Strain along [010] under uniaxial stress required for a given density of Si3GeO8 (Immm)

Calculations with rigid-ion Morse in LAMMPS are used to find the strain along [010] under uniaxial stress that gives Si3GeO8 (Immm) a density of 4.57 g/cm³, with a tolerance of 0.01 g/cm³. Runs are available at -4.5, -3, -1.5 and 0 % and at no intermediate or further settings.

The first calculation is done at -3 % and gives 4.64 g/cm³. The result so far is too high. Since stretching a crystal usually lowers its density, the next run used -1.5 %, which gave 4.61 g/cm³. From the last two runs, a linear estimate gives roughly +0.5 %. The next run is therefore at 0 %, the nearest possible setting, and gives 4.57 g/cm³. The result is within the tolerance, which ends the search. In total, three runs were needed.